Calculations with PET-OMat-S in UPET were used to establish the biaxial strain in the (0001) plane at which Na2TaNbO6 (R3) attained a volume per atom of 13.605 Å³, with a tolerance of 0.030 Å³. The grid of settings comprised -1.5, -0.75, 0, +0.75 and +1.5 % only.

The search began at 0 %, where the value was 13.449 Å³. Because stretching a crystal usually gives it more volume, and the result up to that point was too low, +0.75 % was chosen next. It gave 13.597 Å³. The result met the target of 13.605 Å³ within the tolerance, so no further runs were made.